At what biaxial strain in the (010) plane does TiTaRe2 (Pmmm) have a Fermi velocity of 6.089 ×10⁵ m/s, to within 0.006 ×10⁵ m/s? I find out with calculations in VASP 6.6.1, using PBEsol. I can only run calculations at the following settings: -1, 0, +1 and +2 %.

The first run, at 0 %, gives 6.138 ×10⁵ m/s. This lies too high, but from one point I cannot tell which way the setting should move. A second run at +2 % gives 6.071 ×10⁵ m/s. Drawing a straight line through the two latest results, I expect the target at roughly +1.5 %. The nearest setting I can use is +1 %. It gives 6.091 ×10⁵ m/s. The result falls inside the tolerance, and I stop the search at this point.